# Tuning the mean nearest-neighbour distance of Sb (R-3m) by strain along [1-100] under uniaxial stress

We looked for the strain along [1-100] under uniaxial stress at which Sb (R-3m) has a mean nearest-neighbour distance of 2.9358 Å, to within 0.0010 Å, using PBE in VASP. Calculations could be set up at -2.25, -1.5, -0.75 and 0 % and at no other settings.

We started at -0.75 %, which gave 2.9443 Å.
Because stretching a crystal usually moves its atoms apart and the last result was too high, the next setting followed directly: -2.25 %. Its run gave 2.9282 Å.
The last two runs, joined by a straight line, pointed to about -1.54 %. The next run was at -1.5 %, the nearest available setting, and gave 2.9362 Å.
That result met the target of 2.9358 Å, and no further runs were made.

The runs described above are collected in the following table, in the order they were made.

```
strain (%)  mean nearest-neighbour distance (Å)
-0.75                                    2.9443
-2.25                                    2.9282
-1.5                                     2.9362
```